A search among crystals of space group R-3 for a given band gap

A band gap of 2.3 eV, within 0.2 eV, is sought among 10 crystals of space group R-3, calculating the candidates one by one with PBEsol in SIESTA. The following table gives, for each candidate, the mean nearest-neighbour distance obtained in earlier calculations.

```
candidate   mean nearest-neighbour distance (Å)
NiCu5Sn6                                  2.549
Li16Ta2N8O                                2.009
Ca2ScBiO6                                 2.136
LuScB2O6                                  1.544
LiNbO3                                    1.941
La2ZnSiO6                                 1.959
MgRuO3                                    1.993
LiSbO3                                    2.030
MgFeO3                                    1.900
AlInF6                                    1.863
```

Earlier results for crystals of space group R-3 show that those with a larger mean nearest-neighbour distance mostly have a smaller band gap. The choice of candidate follows this rule.

The first candidate is Li16Ta2N8O, with a band gap of 3.4 eV.

Since the result lies above the target, the next candidate should have a larger mean nearest-neighbour distance. The choice is Ca2ScBiO6 (2.136 Å), giving 1.9 eV.

Drawn through the last two results, a straight line meets the target at a mean nearest-neighbour distance of about 2.102 Å. Nearest among those left is LiSbO3, at 2.030 Å. It yields 2.4 eV.

The crystal sought is thus found, its value meeting the target of 2.3 eV within the tolerance.